This part of the report searches for the biaxial strain in the (010) plane that gives AlNiCu2 (Cmmm) a strain normal to the plane of -2.94 %, within 0.50 %, based on calculations with PET-OMat-S in UPET. Only the settings -3, -1.5, +1.5 and +3 % were available for the runs.

The search begins at -3 %, where the result is 5.11 %. Physics gives a clear hint here: a crystal that is stretched in a plane usually gets thinner across it. With the value too high, the next setting to try was -1.5 %, and it produced 2.69 %. From a linear estimate based on the last two runs, the target should be reached at about +2.0 %. Running at the nearest available setting, +1.5 %, gives -2.70 %. This is close enough to the target of -2.94 %, so the search ended after three runs.

For reference, every run from this search is collected in the following table, in the order they were made.

```
strain (%)  normal strain (%)
-3                       5.11
-1.5                     2.69
1.5                     -2.70
```